Picking a crystal by band gap among crystals that contain indium

The goal is a band gap of 1.27 eV, within 0.08 eV. There are 11 crystals that contain indium to choose from, and each is calculated with r2SCAN in GPAW only when needed. Before these calculations, the structures had been relaxed with another method, PBEsol.

For every candidate, the mean atomic mass is already available:

| candidate | mean atomic mass (u) |
|---|---|
| Al2GaInSb4 (Pm) | 90.7 |
| InAg2Ge (Heusler) | 100.8 |
| AlInAsP (P3m1) | 61.9 |
| InFe3O6 (R3) | 37.8 |
| AlInO3 (R3m) | 38.0 |
| GaIn3P4 (Pmm2) | 67.3 |
| Y3InC (Pm-3m) | 78.7 |
| In4AsP3 (Cm) | 78.4 |
| ScInN2 (C2/m) | 46.9 |
| InAgI2 (I4/mcm) | 119.1 |
| Ga3In2P5 (C2) | 59.4 |

For crystals that contain indium, the mean atomic mass and the band gap mostly move in opposite directions in earlier results, with a higher mean atomic mass going with a smaller band gap. The choice below follows this.

First, AlInAsP is calculated, giving 1.73 eV.

That is too high, so the next candidate should have a higher mean atomic mass: In4AsP3, with 78.4 u. It gives 0.80 eV.

Next, a linear estimate from the last two results gives a mean atomic mass of about 70.1 u, so GaIn3P4 (67.3 u) is calculated. It gives 1.25 eV.

Here the search ends, since this is the crystal we wanted.